**A search for a given effective electron mass among crystals that contain cobalt**

We search 12 crystals that contain cobalt for an effective electron mass of 2.5 mₑ, within 0.1 mₑ, using PBE calculations in GPAW 26.7.0, one candidate after another.

Earlier calculations give the band gap of each candidate, listed in the table below.

| candidate | band gap (eV) |
|---|---|
| LaSc3Co4Te4 (P-43m) | 0.8 |
| ZrCoBi (half-Heusler) | 1.0 |
| La3ScCo4Te4 (P-43m) | 0.4 |
| CoNiC2O6 (R-3) | 0.5 |
| ZrCoSb (half-Heusler) | 1.1 |
| LiCoO2 (R-3m) | 1.0 |
| ZrCoP (half-Heusler) | 1.3 |
| CoCuSeO (R3m) | 0.4 |
| Nb2MnCoSb2 (R3m) | 0.3 |
| VCoSi (half-Heusler) | 0.6 |
| Co2PbAs2H2O10 (C2/m) | 0.4 |
| GaCo4AuS8 (F-43m) | 0.5 |

For crystals that contain cobalt, the band gap and the effective electron mass mostly rise together in earlier results, with a larger band gap going with a larger effective electron mass. The choice below follows this.

As a first candidate, ZrCoBi gives 1.7 mₑ. With the value below the target, ZrCoP is chosen for its larger band gap of 1.3 eV. It yields 2.5 mₑ. At 2.5 mₑ, ZrCoP meets the target, and the search ends after two runs.